### Searching crystals that contain hafnium for one with the wanted formation energy

Here is the search for a formation energy of −3.0107 eV/atom, within 0.1000 eV/atom, among 11 crystals that contain hafnium. The formation energy was calculated for one candidate at a time, with r2SCAN in GPAW. The mean atomic mass of every candidate is already known and is listed below.

\begin{tabular}{lr}
\hline
candidate & mean atomic mass (u) \\
\hline
ZrHfTiS6 (P3m1) & 56.7 \\
Hf3Nb4C3N4 (Cm) & 71.4 \\
HfSi2Ge2C (Cm) & 65.3 \\
KHf2BiO6 (Amm2) & 70.1 \\
ZrHfSiSnO8 (Pmm2) & 45.4 \\
HfTiSi3Ge (Cm) & 63.9 \\
Hf3C2 (P6\_3/mmc) & 111.9 \\
HfNb3O8 (Immm) & 48.8 \\
SrHf5 (P2/m) & 163.3 \\
Sr2HfTiO6 (P4mm) & 49.8 \\
HfTa2C3 (Immm) & 96.1 \\
\hline
\end{tabular}

Within crystals that contain hafnium, earlier results point to a higher formation energy for those with a higher mean atomic mass in most cases, so I used that as a guide. For HfSi2Ge2C, the first candidate, the formation energy came out as 0.1634 eV/atom. That is too high, so the next candidate had a lower mean atomic mass: ZrHfSiSnO8, at 45.4 u. It gave −2.9502 eV/atom. So this is the crystal in question, and the search ended after two runs.